This entry determines, by PET-MAD-S 1.6 calculations in UPET 0.3.1, the biaxial strain in the (001) plane at which PaIr3 (Cu3Au type) attains a maximum zone-centre phonon frequency without LO shift of 158.9 cm⁻¹ within 1.0 cm⁻¹. Only the settings -2.4, -1.2, 0, +1.2 and +2.4 % are open to calculation.

I start at 0 % and obtain 161.5 cm⁻¹. That is too high, and one run does not show which way to go, so I make a second run at +2.4 %. It gives 155.5 cm⁻¹. A straight line through the last two runs reaches the target at about +1.0 %. The nearest setting available is +1.2 %, which gives 158.6 cm⁻¹. This meets the target of 158.9 cm⁻¹ within the tolerance, so no further run is needed.

I list all runs described above in the order in which I made them.

| strain (%) | max. phonon at Γ, no LO shift (cm⁻¹) |
|---|---|
| 0 | 161.5 |
| 2.4 | 155.5 |
| 1.2 | 158.6 |